At which strain along [0001] under uniaxial stress does the effective hole mass of Mg2SiO4 (P-3m1) reach 3.263 mₑ, within 0.020 mₑ? We answer this with calculations using LDA in VASP. Runs are available at -1, 0, +1 and +2 % and at no other settings.

The first run, at +2 %, gives 3.486 mₑ. The value from the first run, made at the end of the range, is too high. The remaining settings all lie on one side, so +1 % comes next. It yields 3.365 mₑ. From a linear estimate through the last two runs we get about +0.2 %, so we run at the nearest available setting, 0 %. It gives 3.261 mₑ. That is within the tolerance, and no further runs are needed.